Which of 13 crystals of four elements has a maximum zone-centre phonon frequency without LO shift of 435 cm⁻¹, within 30 cm⁻¹? The maximum zone-centre phonon frequency without LO shift is calculated for one candidate at a time, with SevenNet-l3i5+D3(BJ) in SevenNet. The mean nearest-neighbour distance of every candidate is known from earlier calculations. We list them below.

| candidate | structure | mean nearest-neighbour distance (Å) |
|---|---|---|
| Mg2SiCO6 | R32 | 1.5590 |
| W3MoTe2Se6 | Pm | 2.5684 |
| SrZrAl2O6 | R32 | 1.9597 |
| BaZrPb2O7 | Imma | 2.2062 |
| LaBiTe2O | P4/nmm | 2.7343 |
| Sc3Zn2AlO8 | R-3m | 1.9948 |
| CeCuSnH | P-3m1 | 2.1738 |
| Li2TaNbO6 | R-3 | 1.9948 |
| Ba2HgB2O6 | R-3m | 1.7419 |
| Al2In3As3P2 | R3m | 2.4693 |
| NaSn2BiO6 | P4/mmm | 2.1763 |
| TiSnSe3S | P3m1 | 2.5970 |
| Cs2ZnCdO3 | Pc | 2.2887 |

Earlier results for crystals of four elements show a trend. Those with a larger mean nearest-neighbour distance mostly have a lower maximum zone-centre phonon frequency without LO shift. We use this to guide the choice.

The search begins with Sc3Zn2AlO8. Its maximum zone-centre phonon frequency without LO shift is 633 cm⁻¹.

The result is above the target. The next choice is BaZrPb2O7, with a larger mean nearest-neighbour distance of 2.2062 Å. It gives 701 cm⁻¹.

For BaZrPb2O7, the value moved away from the target. The rule of thumb fails here, and the mean nearest-neighbour distance alone does not decide the result. The search continues. Since the value is too high, we move to a larger mean nearest-neighbour distance. The candidate is W3MoTe2Se6 (2.5684 Å), which gives 315 cm⁻¹.

By a linear estimate, the target needs a mean nearest-neighbour distance of about 2.4558 Å. Among the remaining crystals, Al2In3As3P2 is closest at 2.4693 Å. Its result is 433 cm⁻¹.

This crystal meets the target. The search took four runs.